# Dependence of the density of states near the Fermi level of Ti (hcp) on pressure

We sought the pressure at which the density of states near the Fermi level of Ti (hcp) reaches 1.03 states/eV per atom within 0.01 states/eV per atom, using PBEsol calculations in VASP 6.6.1. Calculations are available only at the following settings: 0, 4, 8, 12 and 16 GPa.

An initial calculation at 0 GPa yields 1.07 states/eV per atom. Since the initial calculation was performed at the extreme setting and already exceeded the target, the search could continue in one direction only. The setting 8 GPa was examined next and yielded 1.01 states/eV per atom.

From a linear estimate based on the last two runs, the target should be reached near 5.3 GPa. The run at 4 GPa, the nearest available setting, gives 1.03 states/eV per atom. The tolerance is thus satisfied, and the search terminates after three runs.